## Surface energy of AlBN2 (Cm) as a function of thickness of a film with (010) faces

Target: a surface energy of 1.51 J/m² for AlBN2 (Cm), to within 0.02 J/m². Variable: thickness of a film with (010) faces. Calculations: PBEsol, Quantum ESPRESSO 7.5. Calculations are available only at 4.1, 5.4, 6.8 and 8.1 Å.

At 4.1 Å, the calculation yields 2.07 J/m². Run 1 was placed at a boundary setting and returned a value above the target. All remaining candidates lie on one side of it. The next run, at 5.4 Å, returned 1.64 J/m².

A further step in the same direction, to 6.8 Å, gives 1.56 J/m². The value moved toward the target without reaching it, so the setting is taken further, to 8.1 Å. Result: 1.51 J/m². This satisfies the tolerance for the target value 1.51 J/m², and the search ends after four runs.

Below, each run described above appears in the order it was made.

| thickness (Å) | surface energy (J/m²) |
|---|---|
| 4.1 | 2.07 |
| 5.4 | 1.64 |
| 6.8 | 1.56 |
| 8.1 | 1.51 |